### Setting the transverse strain of SiGeSn2O8 (C2) by varying the strain along [100] under uniaxial stress

The question is which strain along [100] under uniaxial stress gives SiGeSn2O8 (C2) a transverse strain of 0.20 %, with a tolerance of 0.03 %. r2SCAN calculations in VASP 6.6.1 settle it. The choice is limited to -1, -0.5, +0.5 and +1 %, since calculations are possible at these settings and at no others.

The search begins at -0.5 %, with a result of 0.15 %.

It is known that a crystal that is stretched in one direction usually shrinks across it. Because the current value is too low, the next run used -1 % and obtained 0.28 %.

No available setting meets the tolerance. The target of 0.20 % falls between the results of the adjacent settings -1 % and -0.5 %, with -0.5 % the closer at 0.15 %. By linear interpolation the target would be reached at about -0.69 %.